Searching films that contain zinc for a target minimum direct gap

Among 8 films that contain zinc, we seek one with a minimum direct gap of 3.05 eV within 0.10 eV. The calculations use r2SCAN as implemented in GPAW, one candidate at a time.

The following table lists the mean nearest-neighbour distance of every candidate from earlier calculations.

```
candidate	crystal structure	film	mean nearest-neighbour distance (Å)
ZnF2(001)	rutile	4.7 Å	1.8725
ZnGa2S4(101)	I-42m	18.6 Å	2.2689
ZnCdSeS(010)	Pmc2_1	21.1 Å	2.4182
CaZnF4(001)	I4_1/a	8.2 Å	1.9710
ZnCd2TeSe2(11-20)	P3m1	6.6 Å	2.5356
ZnSe(10-10)	wurtzite	10.4 Å	2.3925
ZnSiAsP(010)	Cc	3.9 Å	2.2510
ZnS(110)	zinc blende	5.7 Å	2.2705
```

In earlier results for films that contain zinc, a larger mean nearest-neighbour distance usually accompanies a smaller minimum direct gap. Candidates are chosen with this in mind.

We start with ZnSe(10-10), which gives 2.25 eV.

Since the value is below the target, we try ZnS(110), with a smaller mean nearest-neighbour distance of 2.2705 Å. This gives 2.98 eV.

With this result inside the tolerance, the search identifies this crystal and stops.